Search over pressure for a target density of states near the Fermi level in La (bcc)

The question was at which pressure the density of states near the Fermi level of La (bcc) reaches 2.60 states/eV per atom, within 0.01 states/eV per atom. We answered it with r2SCAN calculations in VASP. Runs were only possible at 0, 1, 2 and 4 GPa.

Starting at 1 GPa, we obtained 2.71 states/eV per atom. Too high. With only one point the direction was unclear, so we ran a second calculation at 4 GPa, which gave 2.60 states/eV per atom. The value was within the tolerance, so we stopped after two runs.